**Selecting from crystals that contain silicon by density**

The density is to be 5.3 g/cm³, within 0.1 g/cm³, for one of 14 crystals that contain silicon. Candidates are calculated singly with PBE, using VASP. Each candidate's mean atomic mass is already available and is listed here.

| candidate | mean atomic mass (u) |
|---|---|
| Mg3Si (I4/mmm) | 25.2 |
| Zr2Si3 (P-6m2) | 53.3 |
| ScSi2 (I4/mmm) | 33.7 |
| SiC (R3m) | 20.0 |
| SiF5 (I4/m) | 20.5 |
| SiGe2 (fluorite) | 57.8 |
| Ti5MoSi (P-6m2) | 51.9 |
| CaMg3Si4O12 (C2) | 20.9 |
| BaSi2 (CdI2 type) | 64.5 |
| SiAs3 (P-3m1) | 63.2 |
| HfSi2N2 (Fmmm) | 52.5 |
| CaSi2Sb2 (P-3m1) | 68.0 |
| SiF2 (fluorite) | 22.0 |
| Si3C2 (R-3c) | 21.7 |

Among crystals that contain silicon, a higher mean atomic mass has mostly gone with a higher density in earlier results, and we use this to choose. First, HfSi2N2: 7.4 g/cm³. The result is too high, so a crystal with a lower mean atomic mass comes next: Mg3Si, with a mean atomic mass of 25.2 u. It gives 2.1 g/cm³. Below target, so the next candidate has a higher mean atomic mass. This is Ti5MoSi, at 51.9 u, giving 5.2 g/cm³. This crystal therefore meets the requirement, which ends the search.